### Tuning the minimum direct gap of ZnO (zinc blende) by thickness of a film with (110) faces

At which thickness of a film with (110) faces does the minimum direct gap of ZnO (zinc blende) come to 3.89 eV, within 0.02 eV? I used PBE0@PBE calculations in GPAW 26.7.0 to find out. I had relaxed the crystal structures with PBE before these calculations. I can only run the calculation at the following settings: 4.9, 6.5, 8.2 and 9.8 Å.

At 6.5 Å, the first run gives 3.71 eV.

The value is too low. With a single run the direction is not yet clear, so I tried 8.2 Å next, which gives 3.55 eV.

That moved away from the target, so the next run was on the other side, at 4.9 Å. The result is 3.90 eV.

This is within the tolerance, so I ended the search here.